Which of the crystals of space group P6_3/mmc that contain nitrogen has the density we want

We look for a crystal with a density of 3.5 g/cm³, within 0.1 g/cm³, among 8 crystals of space group P6_3/mmc that contain nitrogen, calculating one candidate after another with PET-MAD-S 1.6+D3(BJ) in UPET 0.3.1.

The candidates and their known values of mean atomic mass are these:

| candidate | mean atomic mass (u) |
|---|---|
| Ti4AlN3 | 32.56 |
| ZnMoN2 | 47.34 |
| ScN | 29.48 |
| MgMoN2 | 37.07 |
| Li3N | 8.71 |
| Zr2SN2 | 48.50 |
| CaMoN2 | 41.01 |
| AlN | 20.49 |

Previous results for crystals of space group P6_3/mmc that contain nitrogen suggest a useful rule: where the mean atomic mass is higher, the density is mostly higher too. The search makes use of this. We start with ScN, which gives 3.7 g/cm³. To bring the value down, the next choice has a lower mean atomic mass: AlN, at 20.49 u, giving 3.5 g/cm³. This crystal is the one the search set out to find.